## Data for Y6ScInN8 (C2/m): volume per atom against biaxial strain in the (001) plane

At which biaxial strain in the (001) plane does the volume per atom of Y6ScInN8 (C2/m) reach 13.795 Å³, within 0.030 Å³? This is determined by calculations with r2SCAN in VASP. No settings other than -1, 0, +1 and +2 % were considered in the calculations.

The value obtained in the first run, at 0 %, is 14.011 Å³. The next run used -1 %, which gave 13.809 Å³. This setting was chosen on the side indicated by physics, since stretching a crystal usually gives it more volume and the preceding value was too high. This value lies within the tolerance, so the search was concluded after two runs.